# Searching crystals of space group Amm2 for a crystal with a given maximum zone-centre phonon frequency without LO shift

We search 15 crystals of space group Amm2 for one with a maximum zone-centre phonon frequency without LO shift of 725.9 cm⁻¹, within 40.0 cm⁻¹, and calculate the maximum zone-centre phonon frequency without LO shift with SevenNet-l3i5 in SevenNet for one candidate at a time.

The table shows the mean nearest-neighbour distance of every candidate, taken from earlier calculations.

```
candidate	mean nearest-neighbour distance (Å)
Ta2NbTl3B2O12	1.8730
Na2LiS3	2.4426
Ni4CuAuSn2	2.6027
Na3Ta2NbB2O12	1.8379
Co7Ru	2.4840
LaTaPb2O6	2.0900
Cr3Fe3Sn2	2.4798
CoNi2B3	1.9459
Ba3ZrRuSnO9	2.2209
TiWO5	1.9102
Ga4SbAs3	2.5095
Al2Co3Ni	2.4606
Ti2In3Au3	2.8964
Ba2AlAs	3.0935
KHf2FeO6	2.0789
```

For crystals of space group Amm2, earlier results show that the maximum zone-centre phonon frequency without LO shift mostly falls as the mean nearest-neighbour distance rises, with a larger mean nearest-neighbour distance giving a lower maximum zone-centre phonon frequency without LO shift. This steers the search.

The first candidate is Ni4CuAuSn2, and its maximum zone-centre phonon frequency without LO shift comes out at 219.7 cm⁻¹. The result is too low, so we move to a crystal with a smaller mean nearest-neighbour distance: LaTaPb2O6, with 2.0900 Å. It gives 805.7 cm⁻¹. A linear estimate from the last two results suggests a mean nearest-neighbour distance of roughly 2.1598 Å. The closest remaining candidate is Ba3ZrRuSnO9, with 2.2209 Å, whose calculation yielded 720.2 cm⁻¹. This crystal meets the criterion, and the search closes.